The task is to pick out, among 11 sheets that contain tungsten, one with an ionisation energy of 4.9 eV, within 0.1 eV. Each candidate is calculated in turn with PBE in GPAW. The geometry of each crystal came from an earlier relaxation with PBE+D3(BJ), a method other than the one used for the values here.

Each candidate's band gap has been calculated before, and those values are collected below.

| candidate | form | band gap (eV) |
|---|---|---|
| Cu2WS4 | 3 layers | 1.48 |
| WMoSe4 | 2 layers | 1.15 |
| W2TeSe3 | 2 layers | 1.02 |
| WMoS4 | single layer | 1.78 |
| W2MoS6 | single layer | 1.82 |
| WSe2 | 2 layers | 1.27 |
| WMoTe4 | 3 layers | 0.80 |
| WMoSe2S2 | single layer | 1.55 |
| WMoO4 | single layer | 1.16 |
| WS2 | 3 layers | 1.14 |
| W2Se3S | 2 layers | 1.15 |

Among sheets that contain tungsten, the band gap and the ionisation energy tend to rise together in earlier results, so a larger band gap points to a higher ionisation energy. This helps decide where to look.

First in line is WMoSe2S2, with a calculated ionisation energy of 5.4 eV. The value lies above the target. A smaller band gap is needed, and WSe2, with 1.27 eV, gives 4.9 eV. The result sits close enough to the target to settle the matter, and the search ends with this crystal after two runs.